This record follows a search for the strain along [001] under uniaxial stress that brings the uniaxial stress of Si5Ge3Sn2 (Cm) to -1.06 GPa, within 0.20 GPa. All runs used PBEsol in GPAW 26.7.0. Keep in mind that runs exist for -1.5, -0.75, +0.75 and +1.5 % only.

The search begins with a run at -1.5 %. The result is -2.10 GPa. Given that the value is too low and that more stretching needs more tensile stress, the appropriate next setting is +0.75 %. It yields 1.02 GPa. From a linear estimate based on the last two runs, the target should lie at about -0.75 %. Running at -0.75 %, the closest available setting, gives -1.05 GPa. This meets the target within the tolerance. In total the search took three runs.